## Searching among crystals that contain niobium for a chosen shear modulus

Using UPET with PET-OMat-S, we calculate the shear modulus of 8 crystals that contain niobium one at a time, until one reaches 104 GPa within 4 GPa.

Earlier calculations provide the formation energy of every candidate, which we collect here.

```
candidate      structure  formation energy (eV/atom)
NbW2Mo3             Cmm2                       -0.03
NbP            NiAs type                       -0.90
Nb2Co9W              R3m                       -0.14
Nb3Ru3Si2GeSn         Pm                       -0.26
NbGaCo2           P4/mmm                       -0.21
ZrTi3Nb2N6        P4/mmm                       -1.47
TiNbVN3            P-6m2                       -1.26
Ta4NbWCN5             Pm                       -0.93
```

Earlier results for crystals that contain niobium show that those with a higher formation energy mostly have a lower shear modulus. We use this to guide the choice of candidates. We start the search with Nb3Ru3Si2GeSn and obtain 55 GPa. Since the value is too low, the next candidate should have a lower formation energy. We take NbP, with -0.90 eV/atom, which gives 103 GPa. So NbP is the crystal we were looking for, with a value of 103 GPa. It took two runs to find it.